To find which of 12 crystals that contain tellurium has a mean nearest-neighbour distance of 2.83 Å, within 0.03 Å, we run PBE calculations in VASP on one candidate at a time. For guidance we use the mean atomic mass, which is known for all candidates:

```
candidate           structure  mean atomic mass (u)
ZnCdTeSe                I-4m2                 96.09
Ge2Sn4Te5Se              P3m1                111.42
WTeO2                  P4/mmm                 85.86
Hg2TeSe                 P-4m2                151.94
LaFeTe3      cubic perovskite                115.51
Ge5Te2SeS2               I4mm                 76.14
Cu2Te                    Imm2                 84.90
OsTeSe                 Pmn2_1                132.27
Ge2Sn2Te3Se                Cm                105.56
ZnCd3Te2S2                 Pm                 90.24
Cd3TeC                   Pmmm                 95.37
Al2TeO6               P-42_1m                 30.84
```

We can use a trend from earlier results: in crystals that contain tellurium, a higher mean atomic mass usually comes with a larger mean nearest-neighbour distance.

First comes Ge5Te2SeS2: 2.61 Å.

That is too low, so the next crystal should have a higher mean atomic mass: ZnCdTeSe, with 96.09 u. It gives 2.62 Å.

The result is below the target, so we move to a higher mean atomic mass. The crystal Ge2Sn4Te5Se, at 111.42 u, gives 2.98 Å.

The last two results give a linear estimate of about 105.03 u for the mean atomic mass. Of the remaining crystals, Ge2Sn2Te3Se, at 105.56 u, is nearest, and it gives 2.85 Å.

That matches 2.83 Å closely enough, and we have found our crystal.